The volume per atom of Nb3Pt (Pm-3n) is to be brought to 14.0 Å³, within 0.2 Å³, by choosing the share of Nb replaced by V. Calculations use PBEsol in Quantum ESPRESSO. Only the settings 0, 16.7, 66.7, 83.3 and 100 % are available for calculation.

Run 1 is at 100 % and gives 13.4 Å³.

At the starting setting, which lies at one end of the range, the value came out too low. All remaining candidates lie on one side of this setting. Of these, 83.3 % was run next. Its result is 14.0 Å³. The target is met within the tolerance. The search ends with this run.